The question was which strain along [11-20] under uniaxial stress brings the density of HfTi3AlN3 (P-6m2) to 6.86 g/cm³, give or take 0.01 g/cm³. I answered it with PBEsol runs in VASP. We can only run it at -2, -1, 0, +1 and +2 %.

The starting point was 0 %, which gave 6.94 g/cm³.

The value so far is too high. We know that stretching a crystal usually lowers its density. So I tried +2 % next. It gives 6.87 g/cm³.

This lies within the tolerance of the target. The search took two runs.